### Determination of the biaxial strain in the (100) plane that yields a prescribed volume per atom in SrC2 (I4/mmm)

Calculations with r2SCAN in GPAW 26.7.0 are used to find the biaxial strain in the (100) plane for which SrC2 (I4/mmm) attains a volume per atom of 18.891 Å³, to within 0.020 Å³. The settings considered here are restricted to -0.5, 0, +0.5 and +1 %.

A first calculation at +0.5 % gives 19.170 Å³. It is known that stretching a crystal usually gives it more volume. With the current value too high, the calculation was therefore repeated at 0 %, which yielded 19.030 Å³.

From a straight line through the two most recent results, the target is expected at about -0.50 %. The run is made at -0.5 %, the nearest available setting, and gives 18.891 Å³. This lies within the tolerance, and the search was concluded after three runs.

The following table gathers every run reported here, in order of execution.

```
strain (%),volume per atom (Å³)
0.5,19.170
0,19.030
-0.5,18.891
```